Calculations with PBEsol in Quantum ESPRESSO serve to find the biaxial strain in the (0001) plane at which the minimum direct gap of Sc2AlInO6 (R3) equals 3.5 eV within 0.1 eV. Runs could be performed at -2, -1, 0, +1 and +2 % and at no other settings.

The initial run at 0 % yields 3.9 eV. This is too high, and a single run does not show which way to go, so a second run is made at -1 %. It gives 4.1 eV. By a linear estimate from the last two runs, the target lies at about +2.0 %. The nearest setting, +2 %, yields 3.5 eV. This is close enough to the target, and three runs suffice.

Each run described above appears in the table below, in the order carried out.

```
strain (%)  minimum direct gap (eV)
0                               3.9
-1                              4.1
2                               3.5
```